## Matching a required density within a set of crystals of the CsCl type

This record covers a search among 12 crystals of the CsCl type for a density of 3.522 g/cm³ within 0.500 g/cm³. The density of each candidate was calculated individually, using PET-OMAD-S in UPET.

The table below gives the known mean atomic mass for every candidate.

```
candidate  mean atomic mass (u)
ZrRu                       96.1
PtRu                      148.1
AlAu                      112.0
MgZn                       44.8
TaAu                      189.0
SnPb                      163.0
AlCu                       45.3
TiBe                       28.4
RbW                       134.7
LaCu                      101.2
NaHg                      111.8
AlAg                       67.4
```

The choice was guided by earlier results for crystals of the CsCl type, among which a higher mean atomic mass mostly went with a higher density.

A first calculation for SnPb returned 9.677 g/cm³. Since the value exceeded the target, LaCu was chosen for its lower mean atomic mass of 101.2 u. The result was 7.343 g/cm³. To bring the value down, a lower mean atomic mass was needed. AlCu, at 45.3 u, was calculated and returned 5.824 g/cm³. With the result too high, the search moved to a lower mean atomic mass: TiBe (28.4 u), which gave 3.846 g/cm³. The result met the target of 3.522 g/cm³ within the tolerance, so this was the crystal being sought.